The aim was to find the biaxial strain in the (110) plane at which Li2S (antifluorite) attained a minimum optical phonon frequency of 279.2 cm⁻¹ within 3.0 cm⁻¹. Calculations were performed with PBE in VASP. Only the settings 0, +1.2, +2.4 and +3.6 % were available for the calculations.

At 0 %, the initial run resulted in 321.2 cm⁻¹. An extreme setting was used first, and its result was too high. This left settings on one side only. Of these, +1.2 % was calculated next, with a result of 300.3 cm⁻¹.

A linear estimate from the last two runs placed the target near +2.4 %. The run at +2.4 %, the closest available setting, yielded 279.0 cm⁻¹. The result was accordingly accepted as matching the target of 279.2 cm⁻¹, and the search was stopped.